Runs with PBE in VASP were used to locate the biaxial strain in the (0001) plane at which the strain normal to the plane of Al10WMo (P312) equals 0.4 % to within 0.1 %. The set of possible settings is fixed: -2, -1, +1 and +2 %.

A first calculation at -2 % returns 0.8 %. So far the value is too high. The next setting follows from the fact that a crystal that is stretched in a plane usually gets thinner across it, which points to +1 %. Its result is -0.4 %. A linear estimate from the last two points puts the target near -1.0 %. The closest setting that can be run is -1 %, and it gives 0.4 %. That is within the tolerance, so the search stops here.

The runs from the description above, listed in the order they were done:

| strain (%) | normal strain (%) |
|---|---|
| -2 | 0.8 |
| 1 | -0.4 |
| -1 | 0.4 |